This section searches 9 crystals of space group Pnnm for a formation energy of -0.78 eV/atom within 0.07 eV/atom, calculating one candidate after another with PBE+U in VASP 6.6.1.

Known mean atomic mass of the candidates:

| candidate | mean atomic mass (u) |
|---|---|
| MnCr2Ge2O6 | 36.38 |
| K3YNi2O6 | 34.96 |
| SrGd2Tl2P4 | 103.86 |
| GdW4Si2 | 135.54 |
| Sr2EuCu8Pb3 | 104.08 |
| CaGd2Au7Si4 | 131.84 |
| EuW4Si2 | 134.78 |
| MnNi2B2O6 | 26.36 |
| Sr2EuAu8Sn3 | 161.36 |

Earlier results for crystals of space group Pnnm show that those with a higher mean atomic mass mostly have a higher formation energy. This guides the choice of the next candidate.

K3YNi2O6 is calculated first. Its formation energy is -1.79 eV/atom.

Since the value lies below the target, Sr2EuCu8Pb3 is chosen for its higher mean atomic mass of 104.08 u. It yields -0.07 eV/atom.

Since the value lies above the target, MnCr2Ge2O6 is chosen for its lower mean atomic mass of 36.38 u. It yields -1.77 eV/atom.

The result falls short of the target. The next candidate has a higher mean atomic mass: SrGd2Tl2P4 (103.86 u), giving -0.80 eV/atom.

With this result the crystal matches the target of -0.78 eV/atom within the tolerance, and the search stops.